## Finding the share of Sn replaced by Pb that gives BaSnS2 (P2_1/c) a chosen mean nearest-neighbour distance

Using PBE in VASP, we look for the share of Sn replaced by Pb that brings the mean nearest-neighbour distance of BaSnS2 (P2_1/c) to 2.8745 Å, within 0.0070 Å. We restrict the search to 0, 25, 50, 75 and 100 %, since these are the only settings at which a run is possible.

We start with 75 % and obtain 2.8350 Å. We fall short of the target, but one point does not tell us which way to move. A second run at 50 % gives 2.7980 Å. This step takes us further from the target, so we try 100 % on the opposite side. It gives 2.8758 Å. That value lies close enough to the target, 2.8745 Å, and we stop after three runs. Interpolating between the runs, we would reach exactly 2.8745 Å at about 99.2 %.